Finding the pressure at which NaBrF (I4/mmm) has the wanted minimum direct gap

Using PBE in ABINIT, we search for the pressure that brings the minimum direct gap of NaBrF (I4/mmm) to 0.99 eV, accepting any result within 0.01 eV. The crystal structures were relaxed beforehand with LDA, a different method from the one used for these values. The available settings are 0, 1.5, 3 and 4.5 GPa, and any answer must come from this list.

A first run at 4.5 GPa yields 0.96 eV.

The first run already used the setting at the end of the range, and its value came out too low. Only settings on one side remain, so the next run used 3 GPa, which gave 0.99 eV. The value is within the tolerance, and we stopped the search at this point, after two runs in total.